Using VASP with HSE06+BSE, the refractive index at 589 nm with excitons is calculated for one of 11 crystals that contain oxygen after another, until one comes within 0.02 of 2.22. The crystal structures were relaxed with HSE06 before these calculations. Here are the candidates together with their energy of the first bright exciton, as found in earlier calculations.

| candidate | first bright exciton (eV) |
|---|---|
| KLi7O4 (P-43m) | 4.70 |
| HfO2 (Pca2_1) | 5.75 |
| TiO2 (Fd-3m) | 3.79 |
| TiZn2SnO6 (R3) | 4.07 |
| CaNbNO2 (P4mm) | 2.86 |
| AlCuO2 (R-3m) | 3.59 |
| BaMoO4 (I4_1/a) | 3.98 |
| CaO (rock salt) | 5.22 |
| TiGeO4 (I-4m2) | 3.75 |
| Li6PIO5 (F-43m) | 6.23 |
| GeO2 (I-42d) | 4.68 |

The choice here is guided by earlier results for crystals that contain oxygen, where a higher energy of the first bright exciton has mostly come with a lower refractive index at 589 nm with excitons.

A first calculation for TiGeO4 yields a refractive index at 589 nm with excitons of 2.29.

That is above the target. Next comes TiZn2SnO6, with a higher energy of the first bright exciton of 4.07 eV, and it gives 2.22.

This crystal is within the tolerance, and the search is complete.